## Search among crystals of space group R3m that contain sulfur for a target minimum direct gap

Of 13 crystals of space group R3m that contain sulfur, which reaches a minimum direct gap of 2.947 eV, within 0.060 eV? Calculations with HSE06 in VASP answer this, one candidate at a time. For each candidate, the volume per atom from earlier calculations is:

```
candidate   volume per atom (Å³)
ScInS2                     22.76
CuSiPS                     17.83
In4CdP4S                   25.67
InCdPS                     25.62
YInS2                      25.93
MgZn3Se2S2                 22.21
AgBiS2                     27.54
ZnHg2PbS4                  26.42
AlCdPS                     22.51
CuSiSbS                    22.14
GaHgSbS                    27.54
ZnS                        20.05
Mg2Zn2SeS3                 22.07
```

Among crystals of space group R3m that contain sulfur, those with a larger volume per atom have mostly had a smaller minimum direct gap in earlier results, and the search uses this.

The search starts with InCdPS, which gives 1.604 eV.

The value falls short of the target, so the next candidate has a smaller volume per atom. Mg2Zn2SeS3, at 22.07 Å³, gives 2.915 eV.

This is within the tolerance, and the search stops at this crystal after two runs.